**Tuning the transverse strain of Fe3Co3Ni4 (P4mm) by strain along [001] under uniaxial stress**

Target: a transverse strain of -0.3 % for Fe3Co3Ni4 (P4mm), within 0.1 %. Parameter: strain along [001] under uniaxial stress. Method: PBE in VASP. Only the settings -2, -1, +1 and +2 % can be run.

At +2 %, the calculated value is -0.6 %. Given that the present value is too low and that a crystal that is stretched in one direction usually shrinks across it, the appropriate next setting is -1 %. It gives 0.3 %. The linear estimate is +1.0 %. The next run is therefore at +1 %, and it gives -0.3 %. This is within the tolerance, and the search ends.